We ask what biaxial strain in the (001) plane brings the density of TaNb3N4 (Imm2) to 10.083 g/cm³, allowing a deviation of 0.030 g/cm³. The answer is sought through calculations with PBEsol in VASP 6.6.1. The calculations, however, can be carried out only at the settings -2.4, -1.2, 0, +1.2 and +2.4 %, and the answer must therefore be sought among these values.

Starting at -1.2 %, one obtains 10.429 g/cm³. It is known that stretching a crystal usually lowers its density. With the current value too high, this fixes the side on which the search must continue, and the run with +1.2 % returned 10.092 g/cm³. That is close enough to 10.083 g/cm³, so no further run is needed.